This search sought the biaxial strain in the (001) plane giving InHF2 (P4/mmm) a band gap of 0.67 eV, within 0.01 eV. All runs used PBE with CP2K. Runs were possible only at -1.5, 0, +1.5 and +3 %.

The search started at 0 %, which gave 0.84 eV.

Since the result was too high and the direction was not yet known, a run at +1.5 % was added. It returned 0.75 eV.

A straight line through the last two runs reached the target at about +2.8 %. The nearest available setting, +3 %, gave 0.67 eV.

That met the target of 0.67 eV within the tolerance, which closed the search.